## Matching a target maximum zone-centre phonon frequency without LO shift among crystals that contain silicon

Among 12 crystals that contain silicon, a crystal with a maximum zone-centre phonon frequency without LO shift of 549.76 cm⁻¹, within 20.00 cm⁻¹, was sought. Candidates were calculated one after another with PET-OMat-S in UPET. The following table gives the volume per atom of the candidates, as found in earlier calculations.

| candidate | structure | volume per atom (Å³) |
|---|---|---|
| SiGe2 | fluorite | 19.4 |
| Nb3Si3C5 | Cm | 10.9 |
| SiGe2Pb3 | P3m1 | 32.6 |
| Hf2CoPt3Si4 | P-4m2 | 15.3 |
| NiWSi4 | F222 | 13.4 |
| Cd2SiSnP4 | I-4 | 23.9 |
| WMoSiC | Pmm2 | 13.1 |
| V3Co3Si2GeSn | Pm | 14.3 |
| W2MoSi4Ge2 | C2 | 14.2 |
| HfSi3Ge2C2 | Pm | 15.2 |
| Hf3Co4Ni2Si6 | Fmmm | 13.4 |
| SiGe2Pb | P3m1 | 27.3 |

The choice of candidates followed earlier results for crystals that contain silicon, in which a larger volume per atom mostly came with a lower maximum zone-centre phonon frequency without LO shift. The search started with NiWSi4, for which the result was 416.42 cm⁻¹. This was too low, so a crystal with a smaller volume per atom came next: Nb3Si3C5, with 10.9 Å³. It gave 856.95 cm⁻¹. The linear estimate from the last two results pointed to a volume per atom of about 12.6 Å³, and WMoSiC, whose volume per atom was 13.1 Å³, came closest of the remaining crystals. It gave 536.75 cm⁻¹. This was the crystal that had been looked for, and the search ended.